## Finding the biaxial strain in the (001) plane that gives LaAlO3 (cubic perovskite) a target density

Goal of this workflow: a density of 6.451 g/cm³ (within 0.010 g/cm³) for LaAlO3 (cubic perovskite), reached by adjusting the biaxial strain in the (001) plane. Each run is a PBE calculation in SIESTA 5.4.2. Calculations are possible at -1, 0, +1 and +2 %, and at no other settings.

We start at 0 % and get 6.365 g/cm³. We know that stretching a crystal usually lowers its density. With the current value too low, the workflow steps to −1 % and obtains 6.449 g/cm³. This meets the target within the tolerance. The search took two runs in total.